At which biaxial strain in the (0001) plane does the volume per atom of W2MoO9 (P-3m1) reach 13.84 Å³, within 0.01 Å³? PBEsol calculations in GPAW answer this. The entries for this crystal cover -0.75, 0, +0.75 and +1.5 % and no other settings.

First run: 0 %, giving 13.67 Å³. So far the value is too low. It is known that stretching a crystal usually gives it more volume. Accordingly +0.75 % is tried next and yields 13.76 Å³. By linear estimate from the last two runs, the target lies near +1.42 %. The run at +1.5 %, the closest setting available, gives 13.84 Å³. This satisfies the tolerance. No more settings are tried.